This experiment determines, with PBEsol in GPAW 26.7.0, the share of Sn replaced by Si at which HfSn3O8 (Pmmm) has a mean nearest-neighbour distance within 0.01 Å of 1.85 Å. The protocol allows calculations at 0, 33.3, 66.7 and 100 % and at no intermediate or further settings.

Starting at 0 %, the calculation yields 2.07 Å. The first run used an end setting of the range and its result was too high, so only settings on one side remain. The next is 33.3 %, which gives 1.96 Å. Drawing a straight line through the two latest results puts the target near 67 %, so the next run is at 66.7 %. It gives 1.85 Å. This is within the tolerance, and the search ends.